For CaS (rock salt), we seek the share of S replaced by O that brings the density to 3.07 g/cm³, allowing a deviation of 0.04 g/cm³. The values come from UPET calculations with PET-OMAD-S. Calculations are available at 0, 25, 50, 75 and 100 % and at no other settings.

The first run, at 100 %, gives 3.44 g/cm³.
The first run was placed at one end of the range of settings, and its result came out too high. Only settings on one side are left to try, so the search moves to 75 %, which gives 3.09 g/cm³.
The search ends here. At 75 % the value is 3.09 g/cm³, close enough to 3.07 g/cm³, and two runs were made in all.